To find the pressure at which Ta2O5 (I4/mmm) attains a mean nearest-neighbour distance of 1.8888 Å, within 0.0010 Å, we performed a series of PBEsol calculations with ABINIT 10.8.3. Since runs are possible only at 0, 2.5, 5 and 7.5 GPa, the answer is restricted to these values.

We began at 0 GPa, where the calculation yields 1.9089 Å.

It is known that pressure usually brings the atoms closer together. As the current result was too high, this pointed to 2.5 GPa as the next setting, and the run there gave 1.8987 Å.

Drawing a straight line through the last two points suggests that the target is reached at roughly 4.9 GPa. At the nearest available setting, 5 GPa, the calculation yields 1.8891 Å.

The result is thus within the tolerance, and the search concluded after three runs in total.

The runs described above are summarized in the following table in the sequence in which they were made.

```
pressure (GPa)	mean nearest-neighbour distance (Å)
0	1.9089
2.5	1.8987
5	1.8891
```